Our aim was to tune the biaxial strain in the (0001) plane until the mean nearest-neighbour distance of GaCuS2 (P3m1) came within 0.0020 Å of 2.2537 Å. All runs were done in GPAW with PBE+D3. The calculations could be done at -3, -2, -1 and 0 % only.

The run at 0 % comes out at 2.2588 Å. Our current value is too high. From physics we expect that stretching a crystal usually moves its atoms apart. Following that, we chose -2 %, and it gave 2.2423 Å. A linear estimate based on the last two runs gives about -0.6 %. We ran -1 %, as close to that as possible, and obtained 2.2504 Å. In the end no setting worked. The settings -1 % and 0 % are neighbours, and 2.2537 Å falls between their results, yet both miss the tolerance. The nearest is -1 %, giving 2.2504 Å, and a linear interpolation puts the target at roughly -0.6 %.